### Exercise: adjusting the biaxial strain in the (0001) plane to set the in-plane stress of Si4SnC (P3m1)

The task is to find the biaxial strain in the (0001) plane at which Si4SnC (P3m1) has an in-plane stress of −0.944 GPa, within 0.100 GPa. The calculations are carried out with PBEsol in GPAW. The set of available settings is limited to -1.6, -0.8, +0.8 and +1.6 %.

The first calculation is made at +0.8 % and gives 0.860 GPa.

At this stage the value is too high. We know that more stretching needs more tensile stress, so we move to −0.8 % and obtain −0.707 GPa.

Not far enough yet, so the next run goes further, to −1.6 %. The result is −0.999 GPa.

The target of −0.944 GPa is met within the tolerance, and the search ends here.

For reference, all of the runs are collected in the following table in the order they were made.

| strain (%) | in-plane stress (GPa) |
|---|---|
| 0.8 | 0.860 |
| −0.8 | −0.707 |
| −1.6 | −0.999 |